The question was at which share of Se replaced by S the longitudinal speed of sound of BeSe (zinc blende) comes to 6.98 km/s, within 0.10 km/s. I answered it by calculations with PBEsol in VASP 6.6.1. Please keep in mind that the runs are restricted to 0, 25, 50, 75 and 100 %.

The calculation at 100 %, the first of the series, gave 8.77 km/s. With the extreme setting of the first run giving too high a result, every remaining candidate lay on a single side of it. Of these, 50 % was tried next, and the calculation returned 6.94 km/s. As this is within the tolerance, no further runs were needed. The search took two runs in total. Interpolating between the runs, exactly 6.98 km/s would be reached at about 51.1 %.